Which of 16 crystals that contain gallium has a minimum direct gap of 5.609 eV, within 0.200 eV? The minimum direct gap is calculated with HSE06 in VASP, one candidate at a time. For all candidates, the mean atomic mass is known in advance:

| candidate | mean atomic mass (u) |
|---|---|
| AlGaSe2 (I4/mcm) | 64 |
| GaAgTe2 (P-4m2) | 108 |
| Ga3InSb4 (P-43m) | 101 |
| Ga4CdSb4S (R3m) | 91 |
| Ba2Al3GaO8 (P3) | 40 |
| GaAlSb2 (I-42d) | 85 |
| GaHgSbTe (R3m) | 130 |
| Li2AlGaTe4 (Pc) | 78 |
| GaCuSe2 (R-3m) | 73 |
| TaNb3Ga4O16 (C2) | 41 |
| Sc2GaInN4 (P2/m) | 41 |
| Ga4SeC2S (I-4) | 52 |
| AlGaIn2N4 (Cmmm) | 48 |
| GaInAg2S4 (I-42m) | 66 |
| Al2Ga4Sb3P3 (P3m1) | 66 |
| ZnGaAgSe3 (Cm) | 80 |

For crystals that contain gallium, earlier results link mean atomic mass and minimum direct gap: where the mean atomic mass is higher, the minimum direct gap is mostly smaller. This trend guides the choice.

First comes GaInAg2S4, whose minimum direct gap is 1.578 eV. The value falls short of the target. A crystal with a lower mean atomic mass is next, Ba2Al3GaO8 with 40 u, and it gives 5.591 eV. This is the crystal sought. It was found after two runs.